Calculations with LDA, performed in CP2K, are used to determine the biaxial strain in the (0001) plane at which SiH (P-3m1) attains a minimum direct gap of 2.19 eV, within 0.01 eV. Runs are restricted to the settings -3, -2, -1 and 0 %.

The initial run is made at 0 % and gives 2.11 eV. The value from the first run was too low, and that run already used an extreme setting. So the search can only go one way. -1 % comes next and gives 2.20 eV.

This satisfies the tolerance. In total the search comprised two runs. An interpolation between the runs gives about -0.89 % for exactly 2.19 eV.